Screening of crystals of space group P6_3mc with respect to band gap

Which of 14 crystals of space group P6_3mc has a band gap of 1.974 eV, within 0.200 eV, was determined by calculating the band gap of the candidates one by one with PBEsol in CP2K. Prior to these calculations, all structures were relaxed at the r2SCAN level.

The mean atomic mass of each candidate, which is already known, is listed in the following table.

| candidate | mean atomic mass (u) |
|---|---|
| ZnS | 48.72 |
| ZrNiGe | 74.18 |
| BiTeF | 118.53 |
| ZnO | 40.69 |
| HfGeO4 | 52.52 |
| TiGeO4 | 30.75 |
| ScCdGe | 76.67 |
| TaNiGe | 104.09 |
| Ba3BPO7 | 47.15 |
| Ca2SiO4 | 24.61 |
| ScAuGe | 104.85 |
| SiGeO4 | 27.45 |
| GeSnO4 | 42.56 |
| CuS | 47.80 |

Candidates were selected with the help of earlier results for crystals of space group P6_3mc, which show that a higher mean atomic mass mostly coincides with a smaller band gap. Initially, ScAuGe was calculated, and its band gap was found to be 0.000 eV. A crystal with a lower mean atomic mass was required, since the result was too low. For ScCdGe, with 76.67 u, the calculation yielded 0.000 eV. Since the value fell short of the target, GeSnO4, with a lower mean atomic mass of 42.56 u, was calculated next, yielding 1.963 eV. Since this result lies within the tolerance, the search was concluded with this crystal.